**Nb2Al3Cu (P6_3/mmc): setting the distance to the site's neighbours by share of Cu replaced by Pd**

Goal: find the share of Cu replaced by Pd at which Nb2Al3Cu (P6_3/mmc) has a distance to the site's neighbours of 2.5228 Å within 0.0003 Å, using PET-OMat-S calculations in UPET 0.3.1. Sampling is restricted to 0, 8.33, 16.67 and 25 %, with nothing in between.

Starting at 0 % yields 2.5033 Å. Starting from an extreme setting gave a value that was too low. That leaves settings on one side only, and 16.67 % comes next, with a result of 2.5237 Å.

Results at 0 % and 16.67 % lie on either side of the target. At 8.33 %, between them, the value is 2.5229 Å. The target of 2.5228 Å is met within the tolerance, and the search is complete after three runs.